The question is at which biaxial strain in the (111) plane the density of Cr6Cu2CN (Fm-3m) reaches 7.127 g/cm³, within 0.010 g/cm³. Calculations with PBEsol in the unnamed code answer it. Only the settings 0, +1.2, +2.4 and +3.6 % are available for runs.

The search starts at 0 %. The result is 7.276 g/cm³.

The last result was too high. It follows from physics that stretching a crystal usually lowers its density. The search accordingly proceeds to +1.2 %. The run gives 7.205 g/cm³.

The last two results define a straight line. It meets the target near +2.5 %. The next run is at +2.4 %, the nearest available setting, and gives 7.128 g/cm³.

This value is within the tolerance around the target of 7.127 g/cm³. The search is complete after three runs.